**Shear modulus across crystals that contain tin: a search for a target value**

Which of 13 crystals that contain tin has a shear modulus of 4 GPa, within 1 GPa? We calculate the shear modulus candidate by candidate with PET-OMat-S in UPET 0.3.1. Earlier calculations give the volume per atom for every candidate, as the following table shows.

| candidate | volume per atom (Å³) |
|---|---|
| Na2SnPb (P6_3/mmc) | 31.066 |
| MgMn6Ge5Sn (P-6m2) | 14.801 |
| PbSnS3 (R3m) | 27.499 |
| Cs2SnPbI3Cl3 (Pmmm) | 44.301 |
| Na2LiSn (P6_3/mmc) | 27.325 |
| AlCu2Sn3 (Fmm2) | 19.768 |
| Cd3SnTe2S2 (P4/mmm) | 26.188 |
| Si2GeSn (P-4m2) | 24.866 |
| GeSnSeS (R3m) | 24.713 |
| InAgSn (P3m1) | 24.093 |
| NiRe2Sn (Ama2) | 15.485 |
| CuAg3Au2Sn2 (Amm2) | 18.740 |
| Cu3Ag3GeSn (Pmm2) | 16.331 |

Among crystals that contain tin, a larger volume per atom has mostly gone together with a lower shear modulus in earlier results, and the search makes use of this. Candidate one is NiRe2Sn, which yields 38 GPa. Since the result is too high, we go to a larger volume per atom: Na2SnPb, at 31.066 Å³, gives 4 GPa. This crystal matches the target of 4 GPa, and the search stops after two runs.